The question here is which of 11 crystals that contain hafnium has a band gap of 5.138 eV, within 0.200 eV. The band gap is calculated one candidate at a time with HSE06 in VASP. A separate method, PBEsol, was used to relax the crystal structures before these calculations were made.

For every candidate, the mean atomic mass is already available, as shown below.

```
candidate,structure,mean atomic mass (u)
Ca3ZrHf2O9,P4/mmm,47.50
HfPbO3,P4mm,86.74
ZrHfGe2O8,I-4m2,45.25
HfTaO4,P2_1/c,70.57
Hf3N4,Fd-3m,84.50
HfMoN2,P-6m2,75.61
HfWO5,Pmm2,63.19
HfNiSn,half-Heusler,118.63
SrHfO3,cubic perovskite,62.82
HfO2,fluorite,70.16
HfTiO4,P4/nbm,48.39
```

Among crystals that contain hafnium, the band gap has mostly been found to decrease as the mean atomic mass becomes higher in earlier results, so this helped decide which candidate to try next. HfTaO4 is calculated first, with a result of 0.000 eV. The value is too low. The next choice is therefore ZrHfGe2O8, which has a lower mean atomic mass of 45.25 u, and its result is 6.231 eV. A linear estimate points to a mean atomic mass of about 49.69 u. Among the remaining crystals, HfTiO4 is closest (48.39 u). For it, 4.664 eV is found. Since the result is below the target, a crystal with a lower mean atomic mass is chosen next. This is Ca3ZrHf2O9, whose mean atomic mass is 47.50 u, and it gives 5.100 eV. With this value inside the tolerance, this crystal is the one that was looked for.